Matching a target density among crystals that contain silicon

Among 9 crystals that contain silicon, we look for one with a density of 6.971 g/cm³, within 0.200 g/cm³, calculating each candidate separately with PBEsol in GPAW. The candidates and their known values of the mean atomic mass are given below.

| candidate | structure | mean atomic mass (u) |
|---|---|---|
| HfSiGe2 | P-4m2 | 87.96 |
| Si2Ge3Sn3 | Pmm2 | 78.77 |
| Ti4PdPt3Si4 | P-43m | 82.96 |
| ZrPt3Si3Ge | Pm | 104.17 |
| ZrSiO4 | I-4m2 | 30.55 |
| Pd3PtSi4 | Cmc2_1 | 78.34 |
| Ga4SiGeS2 | I-4 | 55.47 |
| SiGe5 | P-3m1 | 65.21 |
| HfSi3C4 | P-4m2 | 38.85 |

Among crystals that contain silicon, a higher mean atomic mass mostly goes with a higher density, according to earlier results. The search uses this to choose the next candidate.

The search begins with ZrPt3Si3Ge. Its density is 10.944 g/cm³.

This is too high, so a crystal with a lower mean atomic mass is tried next: Ga4SiGeS2, whose mean atomic mass is 55.47 u. It gives 4.192 g/cm³.

Next comes Pd3PtSi4, whose mean atomic mass of 78.34 u is closest to the linear estimate of 75.51 u. Its result is 8.863 g/cm³.

A linear estimate from the last two results places the target near a mean atomic mass of 69.08 u. The closest remaining candidate is SiGe5 (65.21 u), which yields 4.829 g/cm³.

No match was found. The expected mean atomic mass lies between 65.21 u and 78.34 u, based on the results collected and on the rule that steered the search. None of the candidates not yet tried falls inside this interval. The one that came closest was Pd3PtSi4, with 8.863 g/cm³.